Electron affinity across films that contain oxygen and choice of a crystal with the wanted value

Using CP2K with LDA, the electron affinity was computed candidate by candidate to find which of 14 films that contain oxygen comes to 6.07 eV within 0.10 eV. The geometries used here come from an earlier relaxation with r2SCAN.

Earlier calculations provide the band gap of each candidate, as given in the table below.

```
candidate	crystal structure	film	band gap (eV)
GeO2(001)	rutile	5.8 Å	2.28
LaVO4(110)	I4_1/amd	10.5 Å	2.76
LaCuSO(100)	P4/nmm	5.9 Å	0.89
LaCO(010)	C2/m	7.9 Å	2.83
TiO2(001)	C2/m	12.5 Å	2.38
CdHClO(11-20)	P6_3mc	9.1 Å	2.71
La2ZnNiO6(11-20)	R-3	8.2 Å	0.41
MgCd3O4(010)	Amm2	12.9 Å	0.56
Al2O3(100)	C2/m	22.9 Å	4.36
NaIO4(001)	I4_1/a	8.5 Å	2.52
CaMoO4(001)	I4_1/a	11.3 Å	3.25
ScGaCu2O4(11-20)	P-3m1	7.7 Å	0.90
Ga2O3(001)	C2/m	22.6 Å	1.05
ScGaO3(001)	Pnma	10.0 Å	2.78
```

For films that contain oxygen, earlier results indicate that the electron affinity is mostly smaller where the band gap is larger. This relation was used to choose candidates. Calculation starts with LaVO4(110), which gives 4.59 eV. Since the value falls short, a candidate with a smaller band gap comes next. That is Ga2O3(001) (1.05 eV), which gives 6.11 eV. This matches 6.07 eV within the tolerance, and the search ends with this crystal.